For ZrCuWO6 (P4_2nm), the biaxial strain in the (110) plane is varied until the density comes to 6.515 g/cm³ within 0.010 g/cm³. Runs use UPET with PET-OMat-S. Runs are possible only at -1, 0, +1 and +2 %.

A first run at 0 % yields 6.634 g/cm³.

The value is too high, and stretching a crystal usually lowers its density. The next setting is therefore +2 %, with a result of 6.511 g/cm³.

With this result inside the tolerance, the search for 6.515 g/cm³ is complete.